**Finding a crystal with a set mean nearest-neighbour distance among crystals of space group F-43m**

This search covers 10 crystals of space group F-43m and looks for a mean nearest-neighbour distance of 2.797 Å within 0.050 Å, using PW91 as implemented in GPAW 26.7.0 for one candidate after another. The candidates and their known mean atomic mass are listed in the table below.

| candidate | mean atomic mass (u) |
|---|---|
| SnSiO4 | 35 |
| TiSiO4 | 23 |
| MnZnBe4 | 26 |
| Cu2AgSn | 88 |
| SiCO4 | 17 |
| TaNbW2 | 160 |
| ZrSiO4 | 31 |
| Li2AgSn | 60 |
| MgZnGa4O8 | 35 |
| ZnBe4Ag | 35 |

For crystals of space group F-43m, earlier results show a mean nearest-neighbour distance that is mostly larger where the mean atomic mass is higher. We let this guide which candidate to try. For TiSiO4, the first candidate, the mean nearest-neighbour distance is 1.667 Å. Since we fell short, we look for a higher mean atomic mass. Cu2AgSn, at 88 u, gives 2.778 Å. This is close enough to the target of 2.797 Å, and the search ends with this crystal after two runs.